The question here is at which biaxial strain in the (001) plane the density of TaCd3 (Cu3Au type) reaches 11.49 g/cm³, within 0.01 g/cm³. We answer it with PBEsol calculations in GPAW. Runs can be done at -1, -0.5, 0, +0.5 and +1 %, but not at any setting in between or beyond.

At +0.5 %, the first result is 11.43 g/cm³.

So far the value is too low. Since stretching a crystal usually lowers its density, the next setting to try is 0 %, which gives 11.49 g/cm³. That falls close enough to 11.49 g/cm³, and the search is done.